The question was at which pressure the minimum direct gap of ZrWO5 (Pmm2) would come to 2.906 eV, with a tolerance of 0.060 eV. Calculations with HSE06@PBE in GPAW were used to answer it. The geometries came from an earlier relaxation with PBE. Only the settings 0, 5, 10 and 20 GPa were accessible to the calculations.

At 0 GPa, the first calculation gave 3.463 eV. The opening run sat at one end of the range of settings, and its result was too high. That left settings on one side only, and the run at 5 GPa that followed gave 2.891 eV. The value fell within the tolerance around the target of 2.906 eV, which ended the search.